## Search among point defects in crystals that contain gallium for a target substitution energy

The aim is to find, among 11 point defects in crystals that contain gallium, one with a substitution energy of -2.555 eV, within 0.200 eV. Candidates are calculated one at a time with LDA in Quantum ESPRESSO.

From earlier calculations, the change in volume per atom is known for every candidate:

| candidate | crystal structure | defect | change in volume (%) |
|---|---|---|---|
| GaCuSe2 | I-42d | Pb-doped, cell of 32 atoms | 2.90 |
| GaIn5P6 | Pm | Ge-doped, cell of 24 atoms | -0.81 |
| MgGa2O4 | spinel | Bi-doped, cell of 28 atoms | 6.68 |
| GaAl3As4 | R3m | Cd-doped, cell of 32 atoms | 0.91 |
| GaInO3 | P6_3/mmc | Sn-doped, cell of 30 atoms | 1.24 |
| AlGaIn2As4 | R3m | Si-doped, cell of 32 atoms | 0.25 |
| GaIn2AsP2 | P3m1 | Cd-doped, cell of 24 atoms | 1.31 |
| Al4Ga2As5P | P3m1 | Si-doped, cell of 36 atoms | -0.01 |
| GaN | Cmc2_1 | Al-doped, +1.2% biaxial strain in the (11-20) plane, cell of 32 atoms | -0.21 |
| GaInN2 | P3m1 | Si-doped, cell of 36 atoms | -2.36 |
| GaIn5As3P3 | P3m1 | Ge-doped, cell of 48 atoms | -0.47 |

Guiding the choice here is a trend from earlier results for point defects in crystals that contain gallium, in which a larger change in volume per atom mostly comes with a higher substitution energy.

For the first candidate, Cd-doped GaIn2AsP2, the result is 1.104 eV. Si-doped GaInN2 follows, as its change in volume per atom of -2.36 % is smaller and the last result was too high. The result is -2.536 eV. This matches the target of -2.555 eV within the tolerance, and after two runs the crystal sought has been found.